Tuning the minimum direct gap of LiNbO3 (R-3c) by pressure

This exercise finds the pressure giving LiNbO3 (R-3c) a minimum direct gap of 2.783 eV, within 0.008 eV. All runs are PW91 calculations in FLEUR MaX-R8.1. The geometries used here come from earlier relaxations with PBEsol. The calculations can be set up for the following settings and no others: 0, 4, 8 and 16 GPa.

At 0 GPa, the first calculation yields 2.702 eV. The first result, taken at an end of the range, was too low. This leaves only one direction open. Running with 4 GPa gives 2.748 eV. The linear estimate from the last two runs is about 7.0 GPa. We use the closest setting, 8 GPa, and get 2.788 eV. The deviation from the target of 2.783 eV is within the tolerance, so no further runs are needed.